Screening crystals that contain sulfur by minimum direct gap

Among 12 crystals that contain sulfur, we seek one with a minimum direct gap of 2.63 eV within 0.10 eV. The calculations use HSE06@PBE as implemented in GPAW 26.7.0, one candidate at a time. Structural relaxation preceded these calculations and used PBEsol.

The mean atomic mass is already known for every candidate, as listed below.

```
candidate	structure	mean atomic mass (u)
Zn3CdS4	P-43m	54.6
Bi2SO2	P-3m1	96.4
Mg2SeS	P3m1	39.9
LiZr2BiS6	Pmm2	59.1
MgZnAl4S8	F-43m	32.4
MgZn2SeS2	Imm2	49.7
K2H2SO	Pm	21.4
InTlS2	I4/mcm	95.8
InAg6AuS4	R-3	90.6
RbLuS2	R-3m	81.1
MgBeHg2S4	P3m1	70.3
Cd4TeSeS2	Pm	90.0
```

The choice of candidates follows a trend in earlier results for crystals that contain sulfur. There, a higher mean atomic mass mostly comes with a smaller minimum direct gap. The search begins with MgZn2SeS2. Its minimum direct gap is 3.18 eV. This exceeds the target. The next candidate has a higher mean atomic mass. We choose LiZr2BiS6, with 59.1 u, which yields 2.56 eV. This lies within the tolerance, so this crystal is the one looked for.